Zr2SiGeO8 (Pmmm): finding the biaxial strain in the (010) plane that gives the wanted minimum direct gap

For Zr2SiGeO8 (Pmmm), which biaxial strain in the (010) plane gives a minimum direct gap of 1.341 eV? A result within 0.007 eV counts. We find out with PBEsol in SIESTA 5.4.2. Pick from -1.5, -1, -0.5 and 0 %. Those are the only settings we can run.

At -1 %, the first run gives 1.316 eV. This is below the target. One point alone shows no direction, so we add a run at -1.5 %. It gives 1.344 eV.

That falls within the tolerance. We are done after two runs. Between the runs, interpolation gives about -1.446 % for exactly 1.341 eV.